The question here is which pressure sets the density of TiTaNb2Cu4 (P4mm) to 9.55 g/cm³, within 0.04 g/cm³, and we answer it with r2SCAN calculations in GPAW. The available settings are 0, 4, 8 and 16 GPa, and no others.

The first run, at 0 GPa, gives 9.32 g/cm³. The current result is too low. It is known that pressure raises the density. The search accordingly steps to 8 GPa, where the value becomes 9.73 g/cm³. From a linear estimate through the last two runs, the target lies at about 4.5 GPa. The closest setting we can use is 4 GPa, which gives 9.53 g/cm³. This lies within the tolerance of the target, so the search ends.

The runs described so far appear in the following table in the order of their completion.

```
pressure (GPa)  density (g/cm³)
0                          9.32
8                          9.73
4                          9.53
```